Selecting, from films with (11-20) faces, a crystal of given electron affinity

Which of 14 films with (11-20) faces has an electron affinity of 3.62 eV, within a tolerance of 0.06 eV? To answer this, the electron affinity of individual candidates is calculated in turn with HSE06 in VASP. Structural relaxation had been carried out beforehand with PBE, and the resulting structures were used without further change. Earlier calculations provide the band gap for every candidate. These values are collected below.

| candidate | crystal structure | film | band gap (eV) |
|---|---|---|---|
| Al4GaP5(11-20) | R3m | 3.9 Å | 2.96 |
| InSb(11-20) | wurtzite | 7.0 Å | 1.26 |
| In3SbP2(11-20) | P3m1 | 6.6 Å | 1.15 |
| NaBiS2(11-20) | R-3m | 8.1 Å | 2.59 |
| SnPbTeS(11-20) | R3m | 4.4 Å | 1.84 |
| Mg4TeSe3(11-20) | R3m | 4.3 Å | 3.74 |
| Al3AsP2(11-20) | P3m1 | 5.9 Å | 1.03 |
| Zn2SeS(11-20) | R3m | 4.0 Å | 3.67 |
| AlBAs2(11-20) | – | 9 Å, As at the surface | 1.07 |
| MgCdS2(11-20) | P3m1 | 6.2 Å | 3.55 |
| Li4SeS(11-20) | R-3m | 4.2 Å | 4.10 |
| MnCdS2(11-20) | R3m | 8.2 Å | 2.22 |
| Al3Ga2As5(11-20) | R3m | 8.1 Å | 1.76 |
| AlGa2SbAs2(11-20) | P3m1 | 10.4 Å | 1.32 |

As earlier results for films with (11-20) faces show, those with a larger band gap mostly have a smaller electron affinity, and this relationship informs the order in which candidates are examined.

1. For Al3Ga2As5(11-20), the first crystal considered, the electron affinity comes out as 3.87 eV.
2. The result is above the target, which points to a crystal with a larger band gap. For MnCdS2(11-20), with a band gap of 2.22 eV, the value obtained is 3.64 eV.

This crystal is therefore the one that was sought, and the search ends after two runs.